The question here is at which biaxial strain in the (0001) plane the strain normal to the plane of W2Mo2Se3S5 (P3m1) reaches -1.1 %, within 0.1 %. We answer it with PBE+D3(BJ) calculations in VASP 6.6.1. Runs can only be done at the following settings: -3, -1.5, +1.5 and +3 %.

Starting at +1.5 %, we get -0.5 %.

We know that a crystal that is stretched in a plane usually gets thinner across it. With the current value too high, that points toward +3 %, which comes out at -1.1 %. This falls inside the tolerance, so the search is finished.